We have 14 films that contain aluminium and want the one whose minimum direct gap is 2.62 eV, within 0.10 eV. Each candidate gets its own r2SCAN calculation in VASP, one after another.

Each candidate's mean nearest-neighbour distance is already known from earlier calculations, and the table below lists them:

| candidate | crystal structure | film | mean nearest-neighbour distance (Å) |
|---|---|---|---|
| Al2In3As3P2(11-20) | R3m | 8.3 Å | 2.452 |
| Al2GaSb3(11-20) | P3m1 | 4.3 Å | 2.613 |
| Al3AsP2(010) | Imm2 | 11.8 Å | 2.355 |
| AlGa2As2P(010) | Imm2 | 4.0 Å | 2.342 |
| AlInAs2(11-20) | R3m | 6.3 Å | 2.486 |
| Al2GaN3(11-20) | P-3m1 | 5.8 Å | 1.908 |
| AlGa2P3(100) | C2 | 11.6 Å | 2.339 |
| Al2O3(100) | C2/m | 22.9 Å | 1.783 |
| Al2InBi2As(010) | Cm | 6.7 Å | 2.590 |
| AlN(001) | rock salt | 14.2 Å | 2.010 |
| AlGaS3(010) | Cc | 6.4 Å | 2.233 |
| Al4SbAsP2(11-20) | R3m | 10.1 Å | 2.393 |
| GaAlN2(001) | – | 8 Å, Ga at the surface | 2.017 |
| Al5SbAs3P(11-20) | R3m | 4.0 Å | 2.385 |

Among earlier results for films that contain aluminium, those with a larger mean nearest-neighbour distance mostly have a smaller minimum direct gap, so that is what guides the choice here.

1. First up is Al2In3As3P2(11-20), which gives 1.77 eV.
2. We're below the target, so we pick AlGa2As2P(010), whose mean nearest-neighbour distance of 2.342 Å is smaller. That gives 2.04 eV.
3. The linear estimate from the last two results is a mean nearest-neighbour distance of about 2.106 Å. Of those left, GaAlN2(001) is nearest, with 2.017 Å, and it comes out at 3.28 eV.
4. A straight line through the last two results puts the target at a mean nearest-neighbour distance of about 2.190 Å. Among the candidates left, AlGaS3(010) comes nearest with 2.233 Å, and it gives 2.60 eV.

So this is the crystal we were looking for.